Using PET-OMAD-S in UPET, I searched for the biaxial strain in the (11-20) plane at which the calculated in-plane stress of SiGe (wurtzite) equals -3.83 GPa to within 0.40 GPa. Calculations can be carried out only at the following settings: -2.4, -1.2, +1.2 and +2.4 %.

The initial calculation at +2.4 % resulted in 3.87 GPa. The value obtained so far was too high. Since more stretching needs more tensile stress, I chose -1.2 % as the next setting, which gave -1.90 GPa. The last two runs, joined by a straight line, point to about -2.4 %. At -2.4 %, the closest available setting, I obtained -3.86 GPa. This lies within the tolerance around the target of -3.83 GPa, so I ended the search after three runs.